### Selection from crystals that contain rubidium by minimum direct gap

The aim was to find which of 11 crystals that contain rubidium had a minimum direct gap of 5.565 eV, within 0.200 eV. The minimum direct gap was calculated for one candidate at a time with PBEsol in VASP.

The table below lists the formation energy of each candidate, taken from earlier calculations.

| candidate | structure | formation energy (eV/atom) |
|---|---|---|
| RbNa2BiI6 | Fm-3m | -0.92 |
| RbPF6 | R-3 | -2.85 |
| Rb2TaNbO6 | Pm | -2.63 |
| Rb4HfSe4 | P-43m | -1.20 |
| Rb3ZnCl5 | I4/mcm | -1.76 |
| RbBSe3 | P2_1/c | -0.54 |
| RbNaF2 | R-3m | -2.64 |
| Rb2Li2Br2O | I4/mmm | -1.58 |
| RbCdCO3F | P-6m2 | -1.76 |
| Rb2PtCl6 | Fm-3m | -1.31 |
| RbLiH2O2 | Pm | -1.41 |

Earlier results for crystals that contain rubidium showed that those with a higher formation energy mostly had a smaller minimum direct gap. This guided the choice of candidates.

The first candidate was Rb4HfSe4, with a minimum direct gap of 2.532 eV. Too low, so the search moved to a lower formation energy, choosing Rb2TaNbO6 at -2.63 eV/atom. It gave 2.451 eV. With Rb2TaNbO6, the result moved away from the target despite its formation energy. The rule of thumb did not hold here, and the search went on. Since the value fell short of the target, RbPF6, with its lower formation energy of -2.85 eV/atom, was taken next, giving 7.243 eV. By a straight line through the last two points, the target lay at a formation energy of about -2.77 eV/atom. Among the remaining candidates RbNaF2 was nearest (-2.64 eV/atom) and gave 5.702 eV. Its result matched 5.565 eV within the tolerance, which made it the crystal looked for.